Which of the 10 crystals that contain nitrogen has a band gap of 1.17 eV, within 0.09 eV, is found by calculating candidates in turn with PBE+D2 in ABINIT 10.8.3. The structures used here are those relaxed with PBEsol.

For each candidate, the mean atomic mass is already available:

| candidate | mean atomic mass (u) |
|---|---|
| CaMg2CdI2N2 (Cmm2) | 60.36 |
| Ge3N4 (I-43d) | 39.13 |
| Si3N4 (I-43d) | 20.04 |
| Si2GeN4 (Imma) | 26.40 |
| MgSiN2 (Pna2_1) | 20.10 |
| Mg3ZnSi4N8 (P1) | 22.67 |
| ZnSiN2 (Pna2_1) | 30.37 |
| Si3N4 (Fd-3m) | 20.04 |
| Si5GeN8 (R-3m) | 23.22 |
| AlBN2 (R3m) | 16.45 |

Among crystals that contain nitrogen, a higher mean atomic mass has mostly gone with a smaller band gap in earlier results. The search uses this as a guide. MgSiN2 is calculated first and gives 4.14 eV. The last result is too high, so the next candidate has a higher mean atomic mass: CaMg2CdI2N2, with 60.36 u. It gives 1.12 eV. The result is within the tolerance, so this is the crystal that was looked for.